## Screening indium-doped crystals for a target substitution energy

One candidate at a time, the substitution energy of 15 indium-doped crystals is calculated with SevenNet-l3i5 in SevenNet until one comes to 3.279 eV within 0.200 eV.

For each candidate, the distance to the site's neighbours from earlier calculations is as follows.

| candidate | crystal structure | defect | mean distance to neighbours (Å) |
|---|---|---|---|
| Si5SnC6 | P3m1 | In-doped, cell of 48 atoms | 2.156 |
| BaHfN2 | P4/nmm | In-doped, cell of 32 atoms | 2.303 |
| AlBN2 | P-4m2 | In-doped, cell of 32 atoms | 2.050 |
| CaLiP | P-62m | In-doped, cell of 27 atoms | 3.062 |
| Ti2CdPb | Pmmm | In-doped, cell of 32 atoms | 3.033 |
| SiC | zinc blende | In-doped, cell of 32 atoms | 2.180 |
| Si2Sn | Cm | In-doped, cell of 36 atoms | 2.670 |
| Nb3Ga | Pm-3n | In-doped, cell of 32 atoms | 2.969 |
| Ti3Al | P6_3/mmc | In-doped, cell of 24 atoms | 2.931 |
| SiGe11 | P3m1 | In-doped, cell of 48 atoms | 2.643 |
| CdS | wurtzite | In-doped, cell of 36 atoms | 2.521 |
| AlRu | CsCl type | In-doped, cell of 32 atoms | 2.702 |
| CaRuO3 | P6_322 | In-doped, cell of 30 atoms | 2.242 |
| SiC3 | P3m1 | In-doped, cell of 36 atoms | 2.140 |
| MgGaNi2 | Heusler | In-doped, cell of 32 atoms | 2.608 |

For indium-doped crystals, earlier data link a larger distance to the site's neighbours to a lower substitution energy in most cases, and this steers the selection.

Candidate one is In-doped AlBN2: 4.939 eV. The last result is too high, so a crystal with a larger distance to the site's neighbours comes next: In-doped CaRuO3, at 2.242 Å. It gives 3.365 eV. The result is close enough to the target, and the search among crystals stops here.